Which of 10 crystals of space group P4/mmm has a maximum zone-centre phonon frequency without LO shift of 92.4 cm⁻¹ (tolerance 20.0 cm⁻¹)? Candidates are evaluated sequentially with MACE-MPA-0 in MACE.

For each candidate, the mean nearest-neighbour distance is available from earlier calculations and is given in the table below.

| candidate | mean nearest-neighbour distance (Å) |
|---|---|
| Ca2ZrHfO6 | 2.23 |
| In2BrCl | 3.41 |
| Cu2AgRu | 2.65 |
| La2Ti2TeO5 | 2.24 |
| YScAl2O6 | 1.98 |
| CsAgGe2Cl6 | 2.77 |
| Zr2AuSbO6 | 2.23 |
| Al5Mo3 | 2.69 |
| MgAlNi6C2 | 2.04 |
| Na2TiMoO6 | 2.06 |

Candidates are ordered using a trend found earlier for crystals of space group P4/mmm, in which a larger mean nearest-neighbour distance mostly goes with a lower maximum zone-centre phonon frequency without LO shift.

For MgAlNi6C2, the first candidate, the calculated maximum zone-centre phonon frequency without LO shift is 597.4 cm⁻¹.

Since the result is too high, the next candidate has a larger mean nearest-neighbour distance. Al5Mo3, with 2.69 Å, gives 311.7 cm⁻¹.

This is above the target, so the next candidate has a larger mean nearest-neighbour distance: CsAgGe2Cl6, with a mean nearest-neighbour distance of 2.77 Å. It gives 270.4 cm⁻¹.

The next candidate, In2BrCl, has a larger mean nearest-neighbour distance of 3.41 Å, chosen because the last result was too high. Its result is 104.8 cm⁻¹.

With this result, the crystal matching the target of 92.4 cm⁻¹ is found.